At which biaxial strain in the (11-20) plane does the in-plane stress of AlBP2 (P3m1) come to 2.06 GPa, within 0.30 GPa? This was determined from PET-OMat-S calculations in UPET. It should be kept in mind that calculations are possible at -1, -0.5, +0.5 and +1 % and at no other settings.

Starting at +0.5 %, the result is 1.30 GPa. The value so far is too low. Since more stretching needs more tensile stress, the next run uses +1 %, which gives 2.57 GPa. The closest result is 2.57 GPa, obtained with +1 %, and it is still outside the tolerance. The target of 2.06 GPa lies between the results for +0.5 % and +1 %, which are neighbouring settings, so no further setting can be tried. Linear interpolation gives about +0.80 % as the point where the target would be reached.